Which pressure gives ScB2 (P6/mmm) the wanted volume per atom

For ScB2 (P6/mmm), the pressure that gives a volume per atom of 8.93 Å³, within 0.05 Å³, is sought here with PET-OMAD-S in UPET. Calculations can be carried out only at the following settings: 0, 5, 10, 15 and 20 GPa.

Starting at 0 GPa, the result is 9.83 Å³.

At this stage the value is too high. Given that pressure lowers the volume per atom, 5 GPa is the setting to try next, and it gives 9.56 Å³.

Using a straight line through the last two runs, the estimate is about 16.7 GPa. The nearest setting, 15 GPa, yields 9.10 Å³.

The last two runs, joined by a straight line, put the target near 18.7 GPa. 20 GPa is the closest available setting and gives 8.92 Å³.

The search is complete, since this value is within the tolerance.